CdTe (rock salt): determination of the share of Cd replaced by Zn that yields a target volume per atom

For CdTe (rock salt), the share of Cd replaced by Zn is varied until the volume per atom comes within 0.200 Å³ of 23.924 Å³, with each setting calculated in UPET at the PET-OMAD-S level. The available settings are limited to 0, 25, 50, 75 and 100 %, and no runs are possible at other values.

A first calculation at 50 % yields 25.003 Å³. With the value too high and the direction unknown, the next run is placed at 25 %, where 26.025 Å³ is found. A linear estimate places the target at about 76 %. Since 75 % is the nearest setting available, the next run is made there, with a result of 23.877 Å³. The search therefore ends, the target of 23.924 Å³ having been reached within the tolerance after three runs.